At which biaxial strain in the (001) plane does the volume per atom of BaSn2PbO6 (Amm2) come to 13.791 Å³, to within 0.020 Å³? We answer this question with PBEsol calculations in GPAW 26.7.0. Calculations are available only at the following settings: -1, -0.5, 0, +0.5 and +1 %.

Starting at 0 %, we obtain 13.871 Å³.

Because stretching a crystal usually gives it more volume, a result that is too high tells us on which side of the current setting to look. The next run uses -0.5 % and yields 13.792 Å³.

This value is close enough to 13.791 Å³, and the search is complete after two runs.